For Ca3In (Fm-3m), we searched for the biaxial strain in the (001) plane yielding a Fermi velocity of 4.202 ×10⁵ m/s within 0.002 ×10⁵ m/s, with each run calculated at the r2SCAN level in VASP. Runs can be carried out only at -2, -1, 0, +1 and +2 %, with no intermediate settings.

We began at 0 %, which yields 4.186 ×10⁵ m/s. This falls below the target, so a second run at +2 % was needed to see which way to proceed, and it gives 4.206 ×10⁵ m/s.

The target thus lies between the results at 0 % and +2 %, so the next run was made at +1 %, between the two, giving 4.202 ×10⁵ m/s. Since this is within the tolerance, the search is complete after three runs.

Each of the runs mentioned above appears in the table below, which preserves the order of execution.

\begin{tabular}{lr}
\hline
strain (\%) & mean Fermi velocity (×10⁵ m/s) \\
\hline
0 & 4.186 \\
2 & 4.206 \\
1 & 4.202 \\
\hline
\end{tabular}